Among 10 films that contain nitrogen, we want the one whose electron affinity lies within 0.070 eV of 3.249 eV. We calculate the electron affinity for one candidate at a time with PBE+D3(BJ), using VASP. The structures used here were first relaxed with PBE. The tabulated values were then calculated on those fixed structures. Earlier calculations give the following values of band gap for the candidates:

<table>
<tr><th>candidate</th><th>crystal structure</th><th>film</th><th>band gap (eV)</th></tr>
<tr><td>GaAlN2(010)</td><td>Cm</td><td>7.9 Å</td><td>2.07</td></tr>
<tr><td>InN(11-20)</td><td>wurtzite</td><td>7.2 Å</td><td>0.52</td></tr>
<tr><td>AlGaPN(11-20)</td><td>R3m</td><td>8.7 Å</td><td>0.27</td></tr>
<tr><td>InAlN2(100)</td><td>Pna2_1</td><td>14.4 Å</td><td>0.92</td></tr>
<tr><td>GaN(10-10)</td><td>wurtzite</td><td>11.2 Å</td><td>1.46</td></tr>
<tr><td>Ge3N4(0001)</td><td>P6_3/m</td><td>6.2 Å</td><td>1.08</td></tr>
<tr><td>Al2InP2N(010)</td><td>–</td><td>12 Å, N at the surface</td><td>0.54</td></tr>
<tr><td>Ge2N2O(010)</td><td>Cmc2_1</td><td>8.8 Å</td><td>1.55</td></tr>
<tr><td>Al3PN2(110)</td><td>Cmc2_1</td><td>15.1 Å</td><td>2.36</td></tr>
<tr><td>AlN(10-10)</td><td>P6_3/mmc</td><td>5.7 Å</td><td>1.80</td></tr>
</table>

Earlier results for films that contain nitrogen show that those with a larger band gap mostly have a smaller electron affinity. We use this to guide the choice of the next candidate. The calculation for GaN(10-10), our first candidate, returns 4.217 eV. To bring the value down toward the target, we try a larger band gap. Al3PN2(110), at 2.36 eV, gives 3.298 eV. The calculation for Al3PN2(110) gives 3.298 eV, which meets the target. We stop here after two runs.